On the choice of biaxial strain in the (001) plane that gives Ba2ZrTiO6 (P4mm) a desired electronic permittivity

The question here is at which biaxial strain in the (001) plane the electronic permittivity of Ba2ZrTiO6 (P4mm) reaches 5.41, within 0.01, and calculations with PBEsol in VASP are used to answer it. The search is confined to the settings -3, -1.5, 0, +1.5 and +3 %, since these are the only ones at which a run can be made.

Starting at 0 %, one obtains 5.37.

The value is below the target, and a single run leaves open which way to go. A further run is therefore made at +3 %, with the result 5.42.

This meets the target 5.41 within the tolerance, which concludes the search after two runs.

An interpolation between the runs places the point of exactly 5.41 at about +2.40 %.